My aim was to find the thickness of a film with (110) faces for which the electron affinity of GaP (zinc blende) comes to 5.037 eV with an accuracy of 0.040 eV. I did this with r2SCAN in GPAW. The crystal structures used here had already been relaxed with PBEsol. Runs were possible only at 5.8, 9.6, 13.5 and 17.3 Å, so I had to choose from these values.

At 17.3 Å, where I began, the value came out as 4.244 eV.

Since I had started at one end of the range and the result was too low, I could only move in one direction. I chose 9.6 Å next, and it gave 4.374 eV.

The value was getting closer but had not reached the target yet. I therefore tried 5.8 Å, a bit further on, which gave 5.025 eV.

That is close enough to the target of 5.037 eV, and the search ended after three runs.